Among 11 crystals of three elements, we look for a density of 3.682 g/cm³, within 0.400 g/cm³, and run PET-OMat-S in UPET on one candidate at a time.

The following table lists the mean atomic mass, known beforehand for every candidate.

| candidate | mean atomic mass (u) |
|---|---|
| CoIrW (Imma) | 145 |
| TiCdN2 (R-3m) | 47 |
| AlCo8W3 (R3m) | 87 |
| TiAl2W (I4/mmm) | 71 |
| KMgF3 (cubic perovskite) | 24 |
| CrNi10W (Cm) | 69 |
| Hg2GeSe4 (I-4) | 113 |
| InAu3Pd (P3m1) | 162 |
| ZnSiN2 (R-3m) | 30 |
| HfPbS3 (Pnma) | 96 |
| Co3Ni2Pt2 (I4/mmm) | 98 |

Among crystals of three elements, a higher mean atomic mass mostly goes with a higher density, according to earlier results. The search uses this to pick the next candidate.

1. The search starts with CoIrW and yields 17.438 g/cm³.
2. The result exceeds the target. We therefore pick KMgF3, whose mean atomic mass is lower at 24 u, and obtain 3.003 g/cm³.
3. From a linear estimate, the target lies at a mean atomic mass of about 30 u. Among the candidates left, ZnSiN2 is closest with 30 u, giving 5.735 g/cm³.

The screening stops at this point. For the target of 3.682 g/cm³, the results so far and the guiding rule call for a mean atomic mass between 24 u and 30 u. None of the candidates still untried lies in that interval. Of the crystals computed, KMgF3 comes closest, with 3.003 g/cm³.